## Looking for the right formation energy among crystals of three elements

Here the goal is a formation energy of −0.55 eV/atom, to within 0.07 eV/atom, and the candidates are 11 crystals of three elements. Using SevenNet-l3i5 in SevenNet 0.13.0, we calculate them one at a time.

Here is the known mean atomic mass for each candidate:

```
candidate,structure,mean atomic mass (u)
Ge4Sn5Pb,R3m,109.1
TiSnO2,P-6,49.6
Lu3In2P5,C2/m,90.9
LiNbS3,R-3,39.2
LaIr3Si2,P6/mmm,128.6
AlNi5As,P4/mmm,56.5
MgGeO3,R-3,29.0
Al2CuRu,P4/mmm,54.6
Mn6PdIr,P-6m2,78.5
MnCrSe2,P4/mmm,66.2
TiCd2O4,Pbam,48.1
```

For crystals of three elements, earlier results show that mean atomic mass and formation energy tend to rise together: a higher mean atomic mass mostly means a higher formation energy. We use this to pick the next candidate.

The first candidate is AlNi5As, with a formation energy of −0.37 eV/atom.

The result is above the target, so we turn to a crystal with a lower mean atomic mass, namely TiSnO2 (49.6 u), which gives −1.77 eV/atom.

A straight line through the last two results puts the target at a mean atomic mass of about 55.6 u. Of the crystals left, Al2CuRu comes closest, at 54.6 u, and it gives −0.52 eV/atom.

That settles it: this crystal is the one we were after.